The question taken up next concerns CdSe (wurtzite): which share of Cd replaced by Hg gives it a Debye temperature of 235.82 K, to within 4.00 K? It is settled by calculations with Stillinger-Weber in LAMMPS 22 Jul 2025. Calculations are available at 0, 16.7, 66.7, 83.3 and 100 % and at no other settings.

At 66.7 %, the starting point, the result is 190.91 K.

With only one value, and that one below the target, the direction of the next step is not yet known. A run at 100 % is therefore added, giving 166.01 K.

Fitting a straight line to the last two runs gives an estimate of about 7 % for the target. With 0 % as the nearest available setting, the result is 255.27 K.

Drawing a straight line through the two latest points, one expects the target at roughly 22 %. At 16.7 %, the nearest setting available, the calculation gives 237.03 K.

The target of 235.82 K is thereby met within the tolerance, after four runs in all.